### Finding the share of Ni replaced by Ag that gives Mn2Fe3Ni7 (Fmmm) a chosen distance to the site's neighbours

We vary the share of Ni replaced by Ag for Mn2Fe3Ni7 (Fmmm). The goal is a distance to the site's neighbours of 2.6032 Å, within 0.0200 Å. The calculations use r2SCAN in the unnamed code. Only a fixed set of settings is available. These are 0, 4.76, 7.14 and 14.29 %.

At 14.29 %, the first run gives 2.6454 Å. The first run was made at an extreme setting. Its result was too high. That leaves only the settings on one side. The next choice is 7.14 %, which gives 2.6323 Å.

The last change helped, but not enough. We go on to 4.76 %, which gives 2.6311 Å. The step went in the right direction. It was not large enough. At 0 % we get 2.5556 Å. The settings 0 % and 4.76 % are neighbours. The target of 2.6032 Å lies between their results. Neither result is within the tolerance. The closer one is 4.76 %, with 2.6311 Å. A straight line between the two results reaches 2.6032 Å at about 3.0 %.

Every run from this section appears in the following table. The rows follow the order of the runs.

```
share replaced (%),mean distance to neighbours (Å)
14.29,2.6454
7.14,2.6323
4.76,2.6311
0,2.5556
```